We ask at which strain along [010] under uniaxial stress the uniaxial stress of Al8Sb4As3P (C2) reaches -0.358 GPa within 0.080 GPa, and answer this with MACE-MPA-0 calculations in MACE 0.3.16. We compute this quantity only at -1.5, -0.75, +0.75 and +1.5 %.

We start at +1.5 % and obtain 0.831 GPa. Because more stretching needs more tensile stress and the present value is too high, we choose +0.75 % as the next setting. It gives 0.410 GPa. The straight line through the two most recent points crosses the target at roughly -0.62 %. Running at -0.75 %, as close as the settings allow, gives -0.391 GPa. This result lies within the tolerance, and the search ends.